What biaxial strain in the (001) plane brings the volume per atom of WPO5 (Pnma) to 14.16 Å³? We accept anything within 0.01 Å³ and find it with PET-OMAD-S calculations in UPET. The settings we can run are -0.5, 0, +0.5 and +1 %, and those are the only ones available to us.

First we try +1 %. The result is 14.32 Å³. The result is too high. It helps to recall that stretching a crystal usually gives it more volume. Following that, we try 0 %, which gives 14.20 Å³. If we draw a straight line through the last two points, it hits the target near −0.33 %. So we run at −0.5 %, the closest available setting, and get 14.14 Å³. There is no setting left to try. Between −0.5 % and 0 %, which are neighbours, the result passes 14.16 Å³, but both runs fall outside the tolerance. We report −0.5 % as the closest, with 14.14 Å³, and note that a straight line between the two results gives about −0.33 %.